A band gap of 7.892 eV, to within 0.200 eV, is the aim of a search among 11 crystals that contain beryllium. Candidates are calculated one at a time with r2SCAN+rVV10 in VASP. Relaxation of the structures had been carried out beforehand with r2SCAN.

For every candidate, the mean atomic mass is already available, as listed below.

| candidate | structure | mean atomic mass (u) |
|---|---|---|
| ZnBeSe2 | Pmc2_1 | 58 |
| BeO | P4_2/mnm | 13 |
| ZnBeS2 | Pmc2_1 | 35 |
| HfBe2 | P6/mmm | 66 |
| BeSnAs2 | I-42d | 69 |
| BeSiN2 | Pca2_1 | 16 |
| BeSiN2 | Pna2_1 | 16 |
| BeGeAs2 | I-42d | 58 |
| BeSiN2 | P3m1 | 16 |
| BeCu2S2 | I4/mmm | 40 |
| ZnBeTe2 | Pmc2_1 | 82 |

For crystals that contain beryllium, a higher mean atomic mass has mostly been found together with a smaller band gap. The next candidate is chosen on this basis. The first candidate is HfBe2, for which a band gap of 0.000 eV is obtained. The result falls short of the target, and a candidate with a lower mean atomic mass is therefore chosen, namely BeO (13 u). It yields 7.979 eV. This crystal matches the target of 7.892 eV, and the search is stopped.